Among 13 crystals that contain nitrogen, we search for one with an elastic constant C44 of 171.6 GPa, within 6.0 GPa, calculating each candidate in turn with PBEsol in the unnamed plane-wave code. Earlier work has calculated the formation energy for all candidates. The table lists them.

```
candidate          formation energy (eV/atom)
VCrCN (P4/mmm)                        −0.5236
VW2N3 (P-6m2)                         −0.6866
TaMoN2 (P-6)                          −0.8965
ScIn5N6 (P3m1)                        −0.2849
ScAlN2 (P4/mmm)                       −1.5375
ZrNb3N4 (P-6m2)                       −1.4480
NbMoN2 (P6_3/mmc)                     −0.9421
Ta2N (P-31m)                          −1.0526
Nb4Ru2CN (P-3m1)                      −0.5008
Sc2InN3 (P-3m1)                       −1.2918
Zr2HfC2N (P3m1)                       −1.3167
ZrTi2N3 (I4/mmm)                      −1.8639
Ta2NbN3 (P-62c)                       −1.3366
```

The search draws on a trend in earlier results for crystals that contain nitrogen. Those with a higher formation energy mostly show a lower elastic constant C44.

The first candidate is NbMoN2, and its elastic constant C44 comes out at 275.9 GPa.

To bring the value down, we try ScIn5N6, with a formation energy of −0.2849 eV/atom, which is higher. It returns 48.0 GPa.

A straight line through the last two results puts the target at a formation energy of about −0.6413 eV/atom. Of the remaining candidates, VW2N3 comes nearest with −0.6866 eV/atom, and it gives 173.4 GPa.

This is the crystal the search is after, found after three runs.